Which of 12 crystals of three elements has a c-axis lattice thermal conductivity at 300 K of 65.19 W/(m K), within 2.00 W/(m K)? The c-axis lattice thermal conductivity at 300 K is calculated for one candidate at a time with PET-OMat-S in UPET 0.3.1.

Earlier calculations give the following values of transverse speed of sound for the candidates.

| candidate | transverse speed of sound (km/s) |
|---|---|
| MgHgS2 (I-42d) | 1.927 |
| AlIn2P3 (I-4m2) | 3.017 |
| ScGa5N6 (P-4m2) | 3.879 |
| In3AsP2 (I-4m2) | 2.449 |
| GaAlAs2 (P-4m2) | 3.027 |
| AlBP2 (R3m) | 5.189 |
| Al4As3P (R3m) | 3.519 |
| Zn3Te2S (P3m1) | 2.171 |
| MgGeN2 (R-3m) | 5.116 |
| Al3AsP2 (P-4m2) | 3.982 |
| CuInS2 (I-42d) | 2.311 |
| AlGaBi2 (I-42d) | 1.816 |

Among crystals of three elements, a higher transverse speed of sound has mostly gone with a higher c-axis lattice thermal conductivity at 300 K in earlier results, and the search uses this as a guide.

1. The first candidate is CuInS2, with a c-axis lattice thermal conductivity at 300 K of 7.28 W/(m K).
2. This is too low, so a crystal with a higher transverse speed of sound comes next: AlBP2, whose transverse speed of sound is 5.189 km/s. It gives 65.49 W/(m K).

The target of 65.19 W/(m K) is met within the tolerance by this crystal, and no further candidates are needed.